At which biaxial strain in the (001) plane does the volume per atom of Mn2ReSnC (P4/mmm) reach 12.51 Å³, within 0.01 Å³? Calculations with PBEsol in GPAW 26.7.0 answer this. Values are available at -0.5, 0, +0.5 and +1 %. Other settings have no entries.

At 0 %, the first run gives 12.41 Å³.

So far the result is too low. We know that stretching a crystal usually gives it more volume. This points to +1 %, which gives 12.61 Å³.

A straight line through the last two runs reaches the target at about +0.50 %. The nearest available setting is +0.5 %. It gives 12.51 Å³.

The target is met within the tolerance. The search ends after three runs.